Here we search 12 crystals of space group Pmm2 for one with a maximum zone-centre phonon frequency without LO shift of 209 cm⁻¹, with a tolerance of 20 cm⁻¹. Each step is a PBEsol calculation in the unnamed code for a single candidate.

The following table collects the mean nearest-neighbour distance of each candidate from earlier calculations.

```
candidate   mean nearest-neighbour distance (Å)
ZrHf2SnO8                                 2.051
ZnCdSeS                                   2.418
Ga4SbAs2N                                 2.232
NbWSiC                                    2.299
TiSnPb2O6                                 2.046
NbVCN                                     2.135
LaTaPb2O6                                 2.080
PtIrW2                                    2.728
GaIn3Sb3As                                2.702
NbWCN                                     2.180
PtRhMo2                                   2.713
WMoN2                                     2.163
```

When we look at earlier results for crystals of space group Pmm2, a larger mean nearest-neighbour distance tends to go with a lower maximum zone-centre phonon frequency without LO shift. That gives us a sensible way to choose.

The first candidate is ZrHf2SnO8, and its maximum zone-centre phonon frequency without LO shift comes out as 670 cm⁻¹. To bring the value down toward the target, we try GaIn3Sb3As, with a larger mean nearest-neighbour distance of 2.702 Å. The result is 208 cm⁻¹. We are now close enough to the target of 209 cm⁻¹, and this crystal is the one we wanted.